The question is at which pressure the mean nearest-neighbour distance of MgS (rock salt) reaches 2.5595 Å, within 0.0050 Å. I answer it with PBE calculations in VASP. The set of settings I can compute is fixed to 0, 2.5, 5 and 10 GPa, and no other setting can be checked.

I start at 0 GPa. The result is 2.6118 Å.

The result so far is too high. Since pressure usually brings the atoms closer together, I move to 2.5 GPa, which gives 2.5846 Å.

I estimate the target at about 4.8 GPa with a straight line through the previous two runs. Running at 5 GPa, the nearest setting, I obtain 2.5607 Å.

The result lies within the tolerance. I end the search after three runs.